At what biaxial strain in the (11-20) plane is the minimum direct gap of LaLuAl2O6 (P-3m1) 4.339 eV, to within 0.005 eV? We find out with r2SCAN calculations in GPAW 26.7.0. Runs are possible only at 0, +0.75, +1.5 and +2.25 %.

The first try uses 0 % and yields 4.391 eV.

The first run uses the setting at one end of the range and gives a value that is too high. Only settings on one side remain, so +0.75 % comes next. It gives 4.368 eV.

A linear estimate places the target at about +1.70 %. Since +1.5 % is the nearest available setting, the next run uses it and gives 4.339 eV.

The result is close enough to the target of 4.339 eV. The search stops here.